In this example, the question is which of 10 crystals that contain lead has a maximum zone-centre phonon frequency without LO shift of 168.10 cm⁻¹, within 10.00 cm⁻¹. We calculate the maximum zone-centre phonon frequency without LO shift for one candidate at a time, using PET-OMat-S in UPET 0.3.1. Earlier calculations give the volume per atom of each candidate, listed in the table below.

\begin{tabular}{lr}
\hline
candidate & volume per atom (Å³) \\
\hline
GeSn3Pb4 (P2) & 38.3 \\
Si2Pb3C3 (P3m1) & 19.3 \\
Ti2Pb3S7 (I4/mmm) & 22.9 \\
SnPbTeS (Pmmn) & 30.0 \\
SnPbSbN (P3m1) & 24.4 \\
HgPbS2 (P-4m2) & 31.5 \\
Si5GePb2 (Cm) & 25.3 \\
Hf2Pb3S7 (I4/mmm) & 25.1 \\
Li2SnPb (Heusler) & 21.7 \\
PbSb (P4/mmm) & 32.1 \\
\hline
\end{tabular}

Earlier results for crystals that contain lead show that those with a larger volume per atom mostly have a lower maximum zone-centre phonon frequency without LO shift. We can use this to guide the choice. To start, we calculate Ti2Pb3S7 and obtain 324.04 cm⁻¹. The value lies above the target. A crystal with a larger volume per atom is therefore next: Si5GePb2, whose volume per atom is 25.3 Å³. It gives 417.38 cm⁻¹. Here Si5GePb2 breaks the rule of thumb, since its result lies further from the target. This shows that volume per atom is not everything, so we keep searching. Because the result is too high, we choose SnPbTeS, whose volume per atom of 30.0 Å³ is larger. Its result is 162.63 cm⁻¹. This is the crystal we were looking for, so the search is finished.